The target here is an isotopically pure lattice thermal conductivity at 300 K of 15 W/(m K) for BeSO4 (I-4), accepted within 1 W/(m K). Runs at different values of the pressure are calculated with PBEsol in Quantum ESPRESSO until one meets it. Only the settings 0, 1.5, 3 and 4.5 GPa can be computed.

The starting point is 3 GPa, and the result there is 20 W/(m K).
The result lies above the target. With only one run, the direction is not yet known, so the next run is placed at 1.5 GPa. It gives 18 W/(m K).
The last two results define a straight line that reaches the target at about −0.8 GPa. Since the closest setting available is 0 GPa, the next run uses it and gives 15 W/(m K).
This value matches 15 W/(m K) within the tolerance, which ends the search.